**Crystals of space group P-4m2 screened by effective electron mass**

The aim was to find which of 13 crystals of space group P-4m2 had an effective electron mass of 0.501 mₑ, within 0.030 mₑ. The effective electron mass was calculated with LDA in GPAW 26.7.0, one candidate at a time.

The minimum direct gap of each candidate was known from earlier calculations and is listed in the table below.

```json
[
  {"candidate": "Zn2TeSe", "minimum direct gap (eV)": 0.95},
  {"candidate": "SiSnC2", "minimum direct gap (eV)": 2.09},
  {"candidate": "GeSiC2", "minimum direct gap (eV)": 1.82},
  {"candidate": "GaBN2", "minimum direct gap (eV)": 3.45},
  {"candidate": "AlGa2InAs4", "minimum direct gap (eV)": 0.43},
  {"candidate": "TiSiC2", "minimum direct gap (eV)": 0.30},
  {"candidate": "Hf3TiO8", "minimum direct gap (eV)": 2.34},
  {"candidate": "Al3CuAs2Se2", "minimum direct gap (eV)": 0.99},
  {"candidate": "GaAl3N4", "minimum direct gap (eV)": 3.35},
  {"candidate": "ZrHf3O8", "minimum direct gap (eV)": 4.34},
  {"candidate": "HfGeO4", "minimum direct gap (eV)": 1.17},
  {"candidate": "CdPbS2", "minimum direct gap (eV)": 1.15},
  {"candidate": "Al2AsP", "minimum direct gap (eV)": 1.30}
]
```

Earlier results for crystals of space group P-4m2 had shown that those with a larger minimum direct gap mostly had a larger effective electron mass. This guided the choice of candidates.

The first candidate was Hf3TiO8, with an effective electron mass of 1.201 mₑ. Since the value was above the target, the search moved to a smaller minimum direct gap with TiSiC2, at 0.30 eV, which gave 0.494 mₑ. This was the crystal that had been looked for, and the search ended.